We search 13 crystals of space group R3m for an elastic constant C11 of 87 GPa, allowing 7 GPa. The candidates are calculated one after another with SevenNet-l3i5, using SevenNet 0.13.0.

Earlier calculations give the volume per atom of each candidate, as listed in the table below.

| candidate | volume per atom (Å³) |
|---|---|
| TiZnCS | 17.53 |
| Ga3In2P5 | 23.05 |
| In2CO | 16.98 |
| Al2CO | 11.75 |
| Zn5Cd2SeS6 | 22.27 |
| CoNiRu2Si8 | 13.93 |
| CdGeN2 | 13.98 |
| Al4Sb2AsP | 26.03 |
| Ga2In3Sb3As2 | 31.43 |
| Mg2Zn5SeS6 | 21.50 |
| Ga2CO | 12.82 |
| Ga3In2N5 | 13.46 |
| BaCeO2F2 | 16.97 |

The choice is guided by earlier results for crystals of space group R3m, in which a larger volume per atom mostly comes with a lower elastic constant C11. Our first choice is In2CO, and its elastic constant C11 is 186 GPa. The value exceeds the target, which points to a crystal with a larger volume per atom. Al4Sb2AsP has 26.03 Å³, and its calculation gives 91 GPa. This is the crystal we were looking for, so the search ends here.